Task: among 11 crystals of space group R-3m that contain sulfur, find one whose formation energy is -0.4399 eV/atom, within 0.0400 eV/atom. Candidates are computed one after another. We use PBEsol in Quantum ESPRESSO.

We already know the mean atomic mass of every candidate. The table lists these values.

\begin{tabular}{lr}
\hline
candidate & mean atomic mass (u) \\
\hline
Mg3ZnS4 & 33.3 \\
KPt2S3 & 87.6 \\
Ag2SeS & 81.7 \\
Zn2SeS & 60.4 \\
InAuS2 & 94.0 \\
TiSn3S8 & 55.0 \\
Ge2Pb3S5 & 92.7 \\
Hg4SnS5 & 108.1 \\
Pb5Se2S3 & 129.0 \\
GaCuS2 & 49.3 \\
K4SeS & 44.6 \\
\hline
\end{tabular}

We limit the rule to crystals of space group R-3m that contain sulfur. For these, earlier results show that a higher mean atomic mass mostly means a higher formation energy. The next candidate is chosen accordingly.

We start with Mg3ZnS4. The result is -1.2534 eV/atom.

The value falls short of the target. We pick a higher mean atomic mass. InAuS2 has 94.0 u and yields -0.3829 eV/atom.

The last two results define a straight line. It reaches the target at a mean atomic mass of roughly 90.0 u. The nearest candidate left is KPt2S3, at 87.6 u, which gives -0.7174 eV/atom.

Draw a straight line through the last two points. It meets the target near a mean atomic mass of 92.9 u. Ge2Pb3S5 is closest, at 92.7 u, and yields -0.4258 eV/atom.

That is the crystal we wanted. The search took four runs.